# Search among crystals of space group P-6m2 for a set mean nearest-neighbour distance

There are 13 crystals of space group P-6m2. We need one with a mean nearest-neighbour distance of 2.4834 Å within 0.0300 Å. Each candidate is run separately with r2SCAN+rVV10 in the unnamed plane-wave code. The table lists the known mean atomic mass of each candidate.

| candidate | mean atomic mass (u) |
|---|---|
| Cu2SeS | 59.53 |
| Sc5AlN6 | 27.98 |
| Ga2IN | 70.09 |
| HfGaN2F | 59.05 |
| NbMoTe4 | 116.54 |
| ScPbPI2 | 107.39 |
| InAu4 | 180.54 |
| NbWSe4 | 98.77 |
| Sr2NiCuAs2 | 74.55 |
| NiRu5 | 94.01 |
| HfGaAs2F | 83.41 |
| W3MoS8 | 75.33 |
| WSeS | 98.29 |

For crystals of space group P-6m2, earlier results show a trend: those with a higher mean atomic mass mostly have a larger mean nearest-neighbour distance. The search uses this.

HfGaAs2F is calculated first and gives 2.3899 Å.

Too low. Next is a crystal with a higher mean atomic mass: WSeS, at 98.29 u. It gives 2.4693 Å.

This is the crystal in question, and the search is done.